Calculations with r2SCAN in VASP were used to find at which strain along [11-20] under uniaxial stress the transverse strain of Ti (hcp) came to -0.160 %, within 0.030 %. No runs were possible at settings other than -1, -0.5, +0.5 and +1 %.

The starting point was -1 %, where the value came out as 0.307 %. The last value was too high. The next setting, -0.5 %, was taken from the side indicated by the fact that a crystal that is stretched in one direction usually shrinks across it, and the run gave 0.153 %. From the last two runs, a linear estimate placed the target near +0.52 %. The closest setting that could be used was +0.5 %, where the value was -0.146 %. This met the target within the tolerance. In all, three runs were made.

The table below lists all runs described above, in the order in which they were made.

```
strain (%)  transverse strain (%)
-1                          0.307
-0.5                        0.153
0.5                        -0.146
```